The question is at which strain along [100] under uniaxial stress the volume per atom of Ti2W5 (Fmmm) reaches 15.745 Å³, within 0.009 Å³. I answered it with PBEsol calculations in VASP. The setup allows runs at -1, 0, +1 and +2 % and at no other settings.

At +2 %, the first run gives 15.805 Å³.

The value so far is too high. Since stretching a crystal usually gives it more volume, the next run was +1 %, which gave 15.741 Å³.

This meets the target of 15.745 Å³ within the tolerance, and the search stops after two runs.